Finding the biaxial strain in the (10-10) plane that gives AlGa2N3 (P3m1) a target mean nearest-neighbour distance

The question is at which biaxial strain in the (10-10) plane the mean nearest-neighbour distance of AlGa2N3 (P3m1) reaches 1.925 Å, within 0.001 Å. I answered it with PET-MAD-S 1.6 calculations in UPET 0.3.1. You can't pick an arbitrary value here. Runs are possible only at -1.6, -0.8, 0, +0.8 and +1.6 %.

Starting at 0 %, the run gives 1.920 Å. The value so far is too low. Since stretching a crystal usually moves its atoms apart, the next setting to try is +0.8 %, and that gives 1.925 Å. That is within the tolerance, so the search stops here.